# Biaxial strain in the (001) plane needed for a given volume per atom in AlGaWO6 (P-42_1m)

At which biaxial strain in the (001) plane does the volume per atom of AlGaWO6 (P-42_1m) reach 10.30 Å³, within 0.01 Å³? Calculations with SevenNet-0+D3(BJ) in SevenNet answer this. Runs are possible only at -1, -0.5, 0, +0.5 and +1 %.

The first run, at -1 %, gives 10.13 Å³. The current value is too low. The next setting follows from physics, because stretching a crystal usually gives it more volume. We choose 0 %. It yields 10.26 Å³.

A straight line through the two latest points suggests +0.31 %. Running at +0.5 %, as close as the settings allow, gives 10.32 Å³. Between 0 % and +0.5 % the result passes the target of 10.30 Å³. Still, neither setting comes within the tolerance. We report +0.5 %, with 10.32 Å³, as the closest. The target would be reached at about +0.33 % on a straight line between them.